# Pressure required for a target lattice parameter a in MgGe2SnO4 (P4mm)

This memo describes a search for the pressure at which MgGe2SnO4 (P4mm) has a lattice parameter a of 3.7920 Å, within 0.0020 Å. Each run is a calculation with rVV10 in the unnamed code. Runs are possible at 0, 1.5, 3 and 6 GPa and at no other setting.

The search begins at 0 GPa. The result is 3.8166 Å. With the result too high, the choice of the next setting follows from the fact that pressure usually shortens the lattice parameters. Running 3 GPa gives 3.7926 Å. With this result inside the tolerance, the search for 3.7920 Å is complete after two runs.